The question is which strain along [1-100] under uniaxial stress gives SiC (P3m1) a transverse strain of -0.140 %, with a tolerance of 0.030 %. Runs with PBEsol in GPAW settle it. The setting must come from the list -2, -1, +1 and +2 %, as these are the only values at which a run is possible.

The first run, at -2 %, gives 0.328 %.

The value so far is too high. Since a crystal that is stretched in one direction usually shrinks across it, the next run moves to +1 %, which gives -0.152 %. This lies within the tolerance, and the search ends after two runs.